## Crystals that contain tungsten: screening by longitudinal speed of sound

The question considered here is which of 10 crystals that contain tungsten has a longitudinal speed of sound of 4.3 km/s, within 0.1 km/s. The longitudinal speed of sound is calculated for one candidate at a time with MACE-MPA-0 in MACE 0.3.16. The candidates, together with their known mean atomic mass, are as follows:

```
candidate          mean atomic mass (u)
CoPtW6 (P4/mmm)                     170
WMoN2 (Pmm2)                         77
HfW2MoN4 (P-3m1)                     87
TaWSi2Ge2 (P4mm)                     94
W2Si3Ge (P4mm)                       87
Zr2Al12WMo (Pmmm)                    49
GaWP (C2)                            95
TaNbW4 (Cmme)                       168
VWN2 (Imm2)                          66
Co2CuW (P3m1)                        91
```

Within crystals that contain tungsten, earlier calculations show that a lower longitudinal speed of sound mostly accompanies a higher mean atomic mass. Candidates are chosen with this in mind.

1. Co2CuW is calculated first and gives 4.7 km/s.
2. As the result exceeds the target, the next candidate should have a higher mean atomic mass. TaWSi2Ge2, with 94 u, gives 5.7 km/s.
3. The outcome for TaWSi2Ge2 departs from what the mean atomic mass would suggest, moving away from the target. With this in mind, the search is continued. As the result exceeds the target, the next candidate should have a higher mean atomic mass. TaNbW4, with 168 u, gives 5.3 km/s.
4. A higher mean atomic mass is called for, as the last value was too high. For CoPtW6, with a mean atomic mass of 170 u, the calculation gives 4.3 km/s.

Its value lies within the tolerance, and this crystal is accordingly the one that was sought. The search required four runs.